### The density of crystals of two elements and the choice of a crystal

Among 9 crystals of two elements, we look for one whose density is 8.9 g/cm³, to within 0.2 g/cm³. Each candidate is calculated in turn with MACE-MPA-0, using MACE. Before any calculation, we have the mean atomic mass of each candidate, as listed below.

| candidate | mean atomic mass (u) |
|---|---|
| Li2Se (antifluorite) | 31.0 |
| Na2Se (P6_3/mmc) | 41.7 |
| HfPd5 (F-43m) | 118.4 |
| NbC (NiAs type) | 52.5 |
| CdSi2 (R-3m) | 56.2 |
| HfBe5 (P6/mmm) | 37.3 |
| Sc5Ga3 (P6_3/mcm) | 54.2 |
| InNi2 (P6_3/mmc) | 77.4 |
| MgPd3 (Cmmm) | 85.9 |

Among crystals of two elements, a higher mean atomic mass has mostly gone together with a higher density in earlier results, and the search makes use of this.

1. The search starts with Sc5Ga3. Its density is 4.2 g/cm³.
2. This is too low, so the next candidate should have a higher mean atomic mass: MgPd3, with a mean atomic mass of 85.9 u. It gives 9.0 g/cm³.

Its result lies within the tolerance of the target, so this is the crystal sought, found after two runs.